This section asks what pressure brings the mean nearest-neighbour distance of LaB6 (Pm-3m) to 1.829 Å. A tolerance of 0.002 Å applies, and the calculations use PBEsol in the unnamed plane-wave code. No settings other than 0, 2.5, 5 and 10 GPa can be run.

Starting at 0 GPa, the calculation returns 1.847 Å. So far the value is too high. The relevant fact is that pressure usually brings the atoms closer together. Accordingly, 5 GPa is tried next. Its result is 1.828 Å. This meets the target of 1.829 Å within the tolerance. Two runs were needed in total.